Which of 11 crystals that contain carbon has a band gap of 3.7 eV, within 0.3 eV? The band gap is calculated with LDA in the unnamed plane-wave code, one candidate at a time. The following table gives the known mean atomic mass of every candidate.

| candidate | structure | mean atomic mass (u) |
|---|---|---|
| Ti3C2 | P6_3/mmc | 34 |
| KCSN | Pbcm | 24 |
| YNi2B2C | I4/mmm | 40 |
| CO2 | Pnnm | 15 |
| Ti3AlC2 | P6_3/mmc | 32 |
| ZrC | rock salt | 52 |
| SiC | rock salt | 20 |
| K2CO3 | P6_3/mmc | 23 |
| CO2 | Pa-3 | 15 |
| CO2 | Ima2 | 15 |
| BaC2 | I4/mmm | 54 |

The search draws on a trend seen earlier for crystals that contain carbon: a higher mean atomic mass mostly comes with a smaller band gap. The search begins with CO2 (Ima2), which gives 7.0 eV. Since the value is above the target, the next candidate has a higher mean atomic mass: Ti3AlC2 at 32 u, giving 0.0 eV. From a straight line through the last two points, the target lies at a mean atomic mass of about 23 u, so K2CO3, the nearest remaining candidate at 23 u, is next and gives 3.4 eV. This crystal fits the requirement within the tolerance, which completes the search after three runs.